This search looks for the pressure that brings the lattice parameter a of AlB7N8 (Fmm2) to 5.1729 Å, within 0.0005 Å, using PET-OMAD-S+D3(BJ) in UPET. We can run at 0, 0.5, 1 and 2 GPa, nothing in between.

At 0 GPa the result is 5.1756 Å. Pressure usually shortens the lattice parameters. With the current value too high, that points to 1 GPa, which gives 5.1707 Å. The last two runs give a linear estimate of about 0.55 GPa. Nearest available: 0.5 GPa, with 5.1731 Å. The search ends with this run, as the result lies within the tolerance.